# Searching crystals that contain fluorine for a chosen band gap

Here the question is which of 14 crystals that contain fluorine reaches a band gap of 4.23 eV, within 0.30 eV. We answer it by calculating one candidate after another with r2SCAN in the unnamed plane-wave code.

The following table reports the volume per atom of each candidate as known from earlier calculations.

```json
[
  {"candidate": "GeF (rock salt)", "volume per atom (Å³)": 16.5},
  {"candidate": "Ca3CdF8 (Cmmm)", "volume per atom (Å³)": 13.3},
  {"candidate": "KH3F4 (R-3c)", "volume per atom (Å³)": 11.3},
  {"candidate": "NaF (rock salt)", "volume per atom (Å³)": 12.1},
  {"candidate": "NaHgF3 (cubic perovskite)", "volume per atom (Å³)": 18.2},
  {"candidate": "PbF2 (rutile)", "volume per atom (Å³)": 20.4},
  {"candidate": "RbBiF6 (R-3)", "volume per atom (Å³)": 16.7},
  {"candidate": "TlPbF3 (cubic perovskite)", "volume per atom (Å³)": 21.8},
  {"candidate": "NaSnF3 (cubic perovskite)", "volume per atom (Å³)": 19.9},
  {"candidate": "CrF6 (R-3)", "volume per atom (Å³)": 13.1},
  {"candidate": "LiF (CsCl type)", "volume per atom (Å³)": 8.0},
  {"candidate": "CaCd3F8 (Cmmm)", "volume per atom (Å³)": 13.1},
  {"candidate": "Rb3AsF6 (Fm-3m)", "volume per atom (Å³)": 20.2},
  {"candidate": "KHF2 (I4/mcm)", "volume per atom (Å³)": 13.3}
]
```

The search draws on a trend among crystals that contain fluorine: in earlier results, those with a larger volume per atom mostly show a smaller band gap.

The first candidate is Rb3AsF6, and its band gap is 4.59 eV. Since the value is too high, the search moves to PbF2, whose volume per atom is larger at 20.4 Å³. Its result is 4.04 eV. The search therefore ends with this crystal, after two runs.